The question addressed here is at which biaxial strain in the (0001) plane the minimum direct gap of Si6SnC7 (R3m) comes to 2.480 eV within 0.020 eV. Calculations with LDA in CP2K provide the answer. The calculations start from structures that had already been relaxed with r2SCAN. Calculations are available only at the settings -2, -1, 0, +1 and +2 %.

Starting at 0 %, the calculation returns 2.363 eV. As the value falls short of the target and the direction of change is not yet known, a further run at +1 % is made. It yields 2.432 eV.

A straight line through the last two runs reaches the target at about +1.7 %. The nearest available setting is +2 %, which gives 2.483 eV. With the result inside the tolerance, the search is complete after three runs.